The biaxial strain in the (0001) plane at which LiNbO3 (R-3c) reaches a set strain normal to the plane

The target is a strain normal to the plane of 1.1 % for LiNbO3 (R-3c), with a tolerance of 0.2 %. The setting varied is the biaxial strain in the (0001) plane. Each run uses PBEsol in VASP. Calculations are available only at -3, -1.5, +1.5 and +3 %.

Run 1 is at +3 % and gives -2.1 %.

A result that is too low calls for a change of setting. The change is chosen because a crystal that is stretched in a plane usually gets thinner across it. -1.5 % is taken next. It yields 1.2 %.

The tolerance is met. The search took two runs in total.

An exact value of 1.1 % corresponds to about -1.36 %, by interpolation between the runs.